The aim was to find the biaxial strain in the (110) plane at which the volume per atom of Ta5Si3 (I4/mcm) reached 15.807 Å³, within 0.030 Å³. Calculations with PBE in Quantum ESPRESSO 7.5 were used. Runs were possible only at -3, -2, -1 and 0 %.

A first calculation at 0 % returned 16.020 Å³. The last value came out too high. As stretching a crystal usually gives it more volume, the appropriate side was clear, and -1 % produced 15.811 Å³. This met the target: at -1 % the result was 15.811 Å³, after two runs.